A search is made among 11 crystals of space group P6_222 for a Debye temperature of 703.1 K, within 20.0 K. One candidate at a time is calculated, with r2SCAN in the unnamed code. The candidates and their volume per atom, taken from earlier calculations:

```
candidate,volume per atom (Å³)
MoPb2,22.064
ZnTe,25.915
VSi2,12.492
WSi2,13.337
MoSi2,13.299
WGe2,15.067
MoSn2,19.463
NbGe2,16.166
NbPb2,23.152
TaSi2,14.406
NbSi2,14.559
```

Previous results for crystals of space group P6_222 indicate that a larger volume per atom mostly comes with a lower Debye temperature. Candidates were chosen with this in mind.

The search starts with MoSn2, for which a Debye temperature of 358.6 K is obtained.

Since the last value falls short of the target, a candidate with a smaller volume per atom is chosen. VSi2 (12.492 Å³) gives 826.7 K.

From a straight line through the two latest results, a volume per atom of about 14.333 Å³ is expected to meet the target. TaSi2, with 14.406 Å³, is nearest among the remaining ones. Result: 559.8 K.

Linear estimate: a volume per atom of about 13.378 Å³. Nearest remaining candidate: WSi2, at 13.337 Å³. Result: 566.8 K.

Too low. Next comes MoSi2, whose volume per atom is smaller (13.299 Å³). Result: 707.9 K.

The target of 703.1 K is met by this crystal. The search is complete after five runs.